Among 11 elemental crystals, which one has a transverse speed of sound of 3.38 km/s? The tolerance is 0.06 km/s. Candidates are calculated one after another with optB88-vdW in VASP 6.6.1.

Earlier calculations provide one volume per atom per candidate. The table lists these values.

| candidate | volume per atom (Å³) |
|---|---|
| Ge (P4_32_12) | 22.0 |
| Co (fcc) | 10.8 |
| Si (diamond) | 20.4 |
| Hf (fcc) | 22.1 |
| Ti (hcp) | 17.0 |
| Al (fcc) | 16.6 |
| Zr (fcc) | 22.9 |
| Ta (bcc) | 18.2 |
| Fe (bcc) | 11.2 |
| Pd (fcc) | 15.2 |
| Te (P3_121) | 34.7 |

Earlier results indicate a rule for elemental crystals. Those with a larger volume per atom mostly show a lower transverse speed of sound. The search relies on this rule. We start with Si. The calculation gives 5.28 km/s. This is too high. A crystal with a larger volume per atom is next: Te, with 34.7 Å³. It gives 1.67 km/s. This is too low. A crystal with a smaller volume per atom is next: Zr, with 22.9 Å³. It gives 2.19 km/s. Too low, so we move to a smaller volume per atom. The candidate is Ge, at 22.0 Å³. The calculation yields 2.74 km/s. The search ends here without a match. The results so far and the search rule place the wanted crystal at a volume per atom between 20.4 Å³ and 22.0 Å³. None of the untried candidates has a volume per atom in that range. The closest result was that of Ge, at 2.74 km/s.